## Setting the pressure to obtain a given volume per atom for GaIn3Te2S2 (F222)

To find where the volume per atom of GaIn3Te2S2 (F222) equals 27.065 Å³ within 0.300 Å³, we vary the pressure and calculate each setting with MACE-MPA-0 in MACE. We compute this quantity only at 0, 1.5, 3, 4.5 and 6 GPa.

Starting at 0 GPa, we obtain a value of 29.617 Å³. So far the value is too high. The known trend that pressure lowers the volume per atom points toward 1.5 GPa, and the run there produces 27.884 Å³. Moving further, to 3 GPa, gives 26.493 Å³, as the previous step went the right way but stopped short of the target. Between 1.5 GPa and 3 GPa, two adjacent settings, the result passes through the target of 27.065 Å³ without either run landing within the tolerance. The better of the two is 3 GPa, at 26.493 Å³. A linear estimate puts the crossing at roughly 2.4 GPa.